Which of the crystals of four elements reaches a target maximum zone-centre phonon frequency without LO shift

Candidates from a set of 9 crystals of four elements are calculated one at a time with PET-OMat-S+D3(BJ) in UPET, until one shows a maximum zone-centre phonon frequency without LO shift of 157 cm⁻¹ within 20 cm⁻¹.

Earlier calculations report the mean nearest-neighbour distance of all candidates, and the table below summarises these values.

```
candidate    structure  mean nearest-neighbour distance (Å)
Ti2GaPt2Sb       I-42d                                 2.57
Na2MoSnO6          R-3                                 2.02
ZrSiGeN4            Cm                                 1.85
Bi2Sb2Se3S3        R3m                                 2.78
BiSbTe2Se         C2/m                                 2.99
ZnCu2GeTe4       I-42m                                 2.56
WMoSe2S2            Pm                                 2.44
Zr2Hf3SeS9          Cm                                 2.55
Ga3InTeSe3        P3m1                                 2.55
```

For crystals of four elements, earlier results link a larger mean nearest-neighbour distance to a lower maximum zone-centre phonon frequency without LO shift in most cases, which directs the search.

Starting with WMoSe2S2, we find a maximum zone-centre phonon frequency without LO shift of 428 cm⁻¹. The value exceeds the target, and we choose Bi2Sb2Se3S3, whose mean nearest-neighbour distance is larger at 2.78 Å. It gives 263 cm⁻¹. Since the result is too high, the next candidate has a larger mean nearest-neighbour distance. For BiSbTe2Se (2.99 Å), we obtain 167 cm⁻¹. The result identifies this crystal as the one sought.